Target: density of states near the Fermi level of 0.60 states/eV per atom ± 0.02 states/eV per atom among 10 films that contain tantalum. Candidates are calculated one by one with PBEsol in the unnamed plane-wave code. The table lists the mean nearest-neighbour distance of each candidate, taken from earlier calculations.

\begin{tabular}{lrrr}
\hline
candidate & crystal structure & film & mean nearest-neighbour distance (Å) \\
\hline
Zr2TaGe2(101) & P4/mbm & 9.9 Å & 2.638 \\
TaNb(010) & Cmmm & 9.3 Å & 2.754 \\
Ti3Ta2VC3(11-20) & – & 9 Å, V at the surface & 2.043 \\
Ta3Mo9P4N8(10-10) & – & 7 Å, P at the surface & 2.169 \\
Ta8Pd(100) & I4/mmm & 14.4 Å & 2.779 \\
Ta2NbC3(001) & Immm & 18.9 Å & 2.186 \\
TaVC2(110) & P4/mmm & 8.6 Å & 2.059 \\
TaAl5Rh4(110) & P4/mmm & 6.2 Å & 2.542 \\
TaAlCu2(110) & P4/mmm & 10.1 Å & 2.537 \\
Ta2W2CN3(11-20) & P3m1 & 5.8 Å & 2.080 \\
\hline
\end{tabular}

Among films that contain tantalum, a larger mean nearest-neighbour distance has mostly gone with a higher density of states near the Fermi level in earlier results. The search uses this to pick candidates.

Starting with Zr2TaGe2(101): 0.66 states/eV per atom.

To bring the value down, TaAl5Rh4(110) is chosen for its smaller mean nearest-neighbour distance (2.542 Å). Result: 0.66 states/eV per atom.

The result is too high. Moving to a smaller mean nearest-neighbour distance, Ta2NbC3(001) at 2.186 Å gives 0.37 states/eV per atom.

A linear estimate puts the target at a mean nearest-neighbour distance of about 2.468 Å. TaAlCu2(110) comes nearest with 2.537 Å and yields 0.61 states/eV per atom.

This crystal is the one that was looked for, and the search ends.